At what biaxial strain in the (0001) plane does the strain normal to the plane of Cs6Cl4O (R-3c) reach 0.61 % within 0.10 %? Runs with PBE in VASP 6.6.1 settle this. Calculations are available only at -2, -1, +1 and +2 %, so the answer must be chosen from these settings.

A first calculation at +2 % yields -1.05 %. Because a crystal that is stretched in a plane usually gets thinner across it, a value that is too low calls for a move to +1 %. That setting gives -0.54 %. A straight line through the last two runs reaches the target near -1.3 %. The nearest available setting, -1 %, gives 0.56 %. With this result inside the tolerance, the search stops.